Target: a maximum zone-centre phonon frequency without LO shift of 729.37 cm⁻¹ within 20.00 cm⁻¹, among 11 crystals that contain germanium. Each candidate was calculated individually with MACE-MPA-0 using MACE.

Earlier calculations give the following values of the volume per atom for the candidates.

\begin{tabular}{lrr}
\hline
candidate & structure & volume per atom (Å³) \\
\hline
GePb & wurtzite & 31.910 \\
SrGe4 & I4/mmm & 23.339 \\
TiGe & rock salt & 16.968 \\
Ba3GeO4 & Pm-3m & 19.926 \\
GeSnS2 & P4/mmm & 22.723 \\
MnNiAuGe & F-43m & 15.005 \\
NiPdGe & Pmn2\_1 & 13.767 \\
Si5Ge2C3 & R3m & 14.809 \\
Mg2GeH2O5 & Imm2 & 12.808 \\
LaTaGe2O6 & C2/m & 15.089 \\
Si3Ge & P-4m2 & 21.069 \\
\hline
\end{tabular}

Earlier results for crystals that contain germanium show that those with a larger volume per atom mostly have a lower maximum zone-centre phonon frequency without LO shift. This trend guided the choice of candidates.

1. The first candidate is TiGe, with a maximum zone-centre phonon frequency without LO shift of 254.61 cm⁻¹.
2. This is below the target, so a crystal with a smaller volume per atom was chosen next: Si5Ge2C3, whose volume per atom is 14.809 Å³. It gives 737.17 cm⁻¹.

Si5Ge2C3 meets the target with 737.17 cm⁻¹, after two runs.